For Ga3In3As4P2 (C222), the share of Ga replaced by Al is changed until the density is 4.51 g/cm³, within 0.03 g/cm³. All runs are done with MACE-MPA-0 in MACE. Only the values 0, 33.3, 66.7 and 100 % can be sampled in the calculations.

A first run at 100 % yields 4.30 g/cm³. Run one used the outermost setting, and the value came out too low. The remaining settings are all on one side. The search moved to 66.7 %. This run gave 4.51 g/cm³. This is within the tolerance of the target. The search ends here.